At which pressure does the mean nearest-neighbour distance of Mg2Sn (antifluorite) reach 2.926 Å, within 0.002 Å? We answer this with LAK calculations in VASP. Only the settings 0, 0.5, 1 and 1.5 GPa are available for runs.

The first run, at 0 GPa, gives 2.959 Å. It is known that pressure usually brings the atoms closer together. The value so far is too high, so the next run uses 0.5 GPa, with a result of 2.948 Å.

The last two runs define a line that meets the target near 1.50 GPa. Running at 1.5 GPa, the nearest setting, gives 2.927 Å. The result lies within the tolerance, and the target of 2.926 Å is met after three runs.